## Which of the crystals of space group Pmmm has the wanted formation energy

Which of 11 crystals of space group Pmmm has a formation energy of -0.47 eV/atom, within 0.07 eV/atom? We calculate the formation energy for one candidate at a time, using MACE-MPA-0 in MACE. We already have the mean nearest-neighbour distance for each candidate from earlier calculations. Here they are.

```
candidate      mean nearest-neighbour distance (Å)
Hf4SiGeSn2O16                               1.9570
GeSn3O8                                     2.0202
Na3Li3P2                                    2.6371
Co2PtRuSi8                                  2.3497
ZrTiSiGe                                    2.6958
CsNaCd8As6                                  2.8953
Al6CoRh3Ru2                                 2.5587
CoNiRu2                                     2.5859
NaZnHBr2                                    2.4429
Ba2ScCu3O7                                  2.0627
TiAlCoPt                                    2.6073
```

Among crystals of space group Pmmm, a larger mean nearest-neighbour distance mostly goes with a higher formation energy. This is known from earlier results. It guided my choice. First we calculate Hf4SiGeSn2O16. It gives -2.80 eV/atom. Since the result is too low, we look for a larger mean nearest-neighbour distance. ZrTiSiGe has 2.6958 Å. Its result is -0.51 eV/atom. This result is within the tolerance, so the search is over. This is the crystal we wanted.